The question is which of 13 crystals that contain indium has a minimum direct gap of 5.6 eV, within 0.2 eV. The minimum direct gap is calculated with HSEsol in VASP 6.6.1, one candidate at a time. All calculations start from structures already relaxed with PBEsol. Each candidate's mean atomic mass is already available and listed here.

| candidate | mean atomic mass (u) |
|---|---|
| InBO3 (R-3c) | 34.7 |
| ScInO3 (R-3) | 41.6 |
| AlIn3Sb4 (P3m1) | 107.3 |
| Sc2GaInO6 (P-6m2) | 37.0 |
| InHF2 (P4/mmm) | 38.5 |
| GaInP2 (Pmn2_1) | 61.6 |
| NbInO4 (Cmmm) | 45.3 |
| NaInSi2O6 (C2/c) | 29.0 |
| ScGaIn2O6 (R3) | 44.0 |
| LaInO3 (cubic perovskite) | 60.3 |
| Lu2GaInO6 (R3) | 63.0 |
| In2O3 (P-3m1) | 55.5 |
| In2AsP (P-4m2) | 83.9 |

Earlier results for crystals that contain indium show that those with a higher mean atomic mass mostly have a smaller minimum direct gap, which helps guide the choice.

The first candidate is ScInO3, and its minimum direct gap comes out as 5.0 eV. Since the result is below the target, I picked InBO3, with a lower mean atomic mass of 34.7 u, and got 5.1 eV. That is too low, so a crystal with a lower mean atomic mass comes next: NaInSi2O6, whose mean atomic mass is 29.0 u. It gives 5.6 eV. This crystal matches 5.6 eV within tolerance, which ends the search.